My aim was to find the biaxial strain in the (001) plane for which the band gap of HfTiO4 (Pc) comes to 3.360 eV with an accuracy of 0.007 eV. I did this with r2SCAN in VASP. The atomic positions and cell shapes come from a relaxation that I had done before with PBEsol. I could only run the calculations at -2.4, -1.6, -0.8 and 0 %.

My first run, at 0 %, gave 3.307 eV. I began with the extreme setting, but the value it gave was too low. All remaining settings lay on one side of it. With −0.8 % I obtained 3.359 eV. The result is within the tolerance, which ended the search after two runs.